This search looks for the share of Se replaced by Te at which CdSe (wurtzite) reaches a transverse speed of sound of 1.578 km/s, within 0.004 km/s. I ran the calculations with PET-OMAD-S in UPET 0.3.1. The available settings are limited to 0, 25, 50, 75 and 100 %, and I have no runs at any other value.

Starting point: 50 %, result 1.545 km/s.
The value is below the target. To find the direction, I tried 0 %, which gave 1.586 km/s.
The target lies between the results at 0 % and 50 %, so I ran 25 % next. It gave 1.576 km/s.
The result lies within the tolerance of the target, so no further runs are needed.
By interpolation between the runs, the value would equal 1.578 km/s at about 20.0 %.